Among 13 crystals that contain lead, one is sought whose Young's modulus equals 167.1 GPa, to within 10.0 GPa. Candidates are calculated one after another with PET-MAD-S 1.6, using UPET 0.3.1.

Earlier calculations provide the formation energy of each candidate, as listed in the following table.

```
candidate     structure  formation energy (eV/atom)
SnPbC2             P3m1                      1.0923
K2PbBr6          P4/mnc                     −1.3550
Ge5PbC6            P3m1                      0.6255
Si4GePb2C5           Pm                      0.4951
CsPbI3             Pnma                     −1.3632
Ge7Pb              Amm2                      0.1034
AuPb4              Ccce                     −0.0583
Li2InPb          I4/mmm                     −0.3289
Zn3CdHgPbSe6         Cm                     −0.6499
Si5Ge8Pb3          Pmm2                      0.1608
Si4GePbN8           R3m                     −0.3790
Si5Ge4PbC2           Cm                      0.3255
CaPbF4             R-3m                     −3.4094
```

Among crystals that contain lead, previous calculations indicate that a higher formation energy generally accompanies a higher Young's modulus. The search is directed accordingly.

Starting with CaPbF4, the calculated Young's modulus amounts to 78.5 GPa. Since the value falls short of the target, the search turns to a crystal with a higher formation energy, namely K2PbBr6 (−1.3550 eV/atom). The result is 16.3 GPa. The calculation for K2PbBr6 departs from the target rather than approaching it. This indicates that other factors besides the formation energy play a part. The search goes on. As the result is too low, Ge7Pb is chosen next, its formation energy of 0.1034 eV/atom being higher. It produces 71.8 GPa. Because this value is below the target, the next calculation concerns SnPbC2, whose formation energy is higher, at 1.0923 eV/atom. It returns 172.3 GPa. With this value the search is complete, as this crystal meets the requirement.